I wanted to find the strain along [11-20] under uniaxial stress at which the band gap of LiNbO2 (P6_3/mmc) reaches 1.455 eV, within 0.009 eV, using LDA calculations in PySCF. I took the structures from an earlier relaxation at the r2SCAN level. My runs are restricted to a fixed set of settings, namely -3, -2, -1 and 0 %.

At -2 %, the first result was 1.510 eV. The value is above the target. To find the direction, I tried -1 %, which gave 1.569 eV. A straight line through the last two runs reaches the target at about -2.9 %. The nearest available setting is -3 %, which gave 1.459 eV. The result lies within the tolerance of the target, so no further runs are needed.